## Searching crystals of space group P-4m2 for a target minimum optical phonon frequency

Among 9 crystals of space group P-4m2, you look for a minimum optical phonon frequency of 95.4 cm⁻¹, with a tolerance of 2.0 cm⁻¹. The calculations run one by one in SIESTA 5.4.2 with AM05.

The table below lists the bulk modulus of each candidate, taken from earlier calculations.

| candidate | bulk modulus (GPa) |
|---|---|
| GaInSb2 | 44.01 |
| Al2SbP | 65.26 |
| GaBN2 | 261.42 |
| Ga2SbP | 61.07 |
| In2SbP | 49.41 |
| Rb3K3Cu2O2 | 20.17 |
| Rb3K3Ag2O2 | 17.62 |
| Al4AsP3 | 79.57 |
| KMgScN2 | 50.26 |

Past results for crystals of space group P-4m2 guide the search. In these crystals a higher bulk modulus mostly means a higher minimum optical phonon frequency.

The first candidate is Ga2SbP, and its minimum optical phonon frequency comes out as 68.7 cm⁻¹.

The result lies below the target. You move to a higher bulk modulus and pick Al4AsP3 (79.57 GPa), which yields 93.8 cm⁻¹.

That matches the target of 95.4 cm⁻¹, and the search ends after two runs.